At which biaxial strain in the (11-20) plane does the in-plane stress of NaNbS2 (P6_3/mmc) reach -2.5 GPa, within 0.5 GPa? This is answered with PBEsol calculations in Quantum ESPRESSO 7.5. The available settings are limited to -3, -1.5, +1.5 and +3 %.

First run, at +3 %: 4.7 GPa. More stretching needs more tensile stress. With the value too high, the next run uses -1.5 % and gives -2.7 GPa. This meets the target of -2.5 GPa within tolerance, so no further runs are needed.